# Locating the strain along [001] under uniaxial stress that sets the Drude plasma energy of Ir (fcc)

The question was at which strain along [001] under uniaxial stress the Drude plasma energy of Ir (fcc) comes to 10.656 eV, within 0.010 eV. We answered it with AM05 calculations in Elk 10.4.9. Structural relaxation was carried out earlier with a separate method, PBEsol. Runs can be performed at 0, +1.2, +2.4 and +3.6 %, and at no other setting.

We started at +3.6 % and obtained 10.512 eV.

At the end of the range, the first run fell short of the target. This leaves only settings on one side as candidates. We therefore turn to +2.4 %. It gives 10.570 eV.

The last change moved toward the target but fell short. A run further on, at +1.2 %, gave 10.654 eV.

This meets the tolerance. In total, the search required three runs.

All runs are collected in the following table in chronological order.

| strain (%) | Drude plasma energy (eV) |
|---|---|
| 3.6 | 10.512 |
| 2.4 | 10.570 |
| 1.2 | 10.654 |